Using WC in GPAW, candidates from 11 films that contain indium are calculated one after another until one has an electron affinity of 4.05 eV, within 0.02 eV. Before these calculations, each structure was relaxed with r2SCAN.

Candidates and their band gap, known from earlier calculations:

| candidate | crystal structure | film | band gap (eV) |
|---|---|---|---|
| GaInAsN(11-20) | P3m1 | 5.6 Å | 0.456 |
| Al2InSb3(100) | I-4m2 | 11.1 Å | 0.533 |
| GaIn2P3(010) | Imm2 | 18.2 Å | 0.974 |
| In2AgAsSe2(100) | I-4m2 | 4.3 Å | 0.281 |
| AgInTe2(110) | I-42d | 9.1 Å | 1.056 |
| InSb(11-20) | wurtzite | 4.6 Å | 1.447 |
| Al3InN4(010) | Cm | 8.0 Å | 1.577 |
| Ga2InAs2P(100) | Imm2 | 8.1 Å | 1.147 |
| InAlSb2(11-20) | P3m1 | 8.9 Å | 1.040 |
| AlInAsP(100) | Pmn2_1 | 4.1 Å | 1.844 |
| GaInP2(11-20) | P3m1 | 10.0 Å | 1.383 |

Earlier results for films that contain indium show that those with a larger band gap mostly have a smaller electron affinity. This guides the choice here.

1. Calculated first, In2AgAsSe2(100) has an electron affinity of 4.32 eV.
2. That is too high, so a crystal with a larger band gap is next: Al2InSb3(100), at 0.533 eV. It gives 4.20 eV.
3. On a straight line through the last two points, the target lies near a band gap of 0.848 eV. GaIn2P3(010) (0.974 eV) is nearest and yields 4.04 eV.

This is the crystal the search was for, and no further candidate is checked.